Using VASP 6.6.1 with PBEsol, we searched for the share of Mg replaced by Be that brought the mean nearest-neighbour distance of MgSe (zinc blende) to 2.22 Å, within a tolerance of 0.02 Å. Only the settings 0, 25, 50, 75 and 100 % were available for the calculations.

The starting point was 25 %, with a result of 2.38 Å. With the value above the target and only one run available, the direction was unknown. A second run at 50 % gave 2.34 Å. The previous step moved toward the target without reaching it. A run further along, at 75 %, yielded 2.29 Å. Since the last change was in the correct direction but too small, we continued to 100 % and obtained 2.22 Å. The result was accordingly accepted as matching the target of 2.22 Å, and the search was stopped.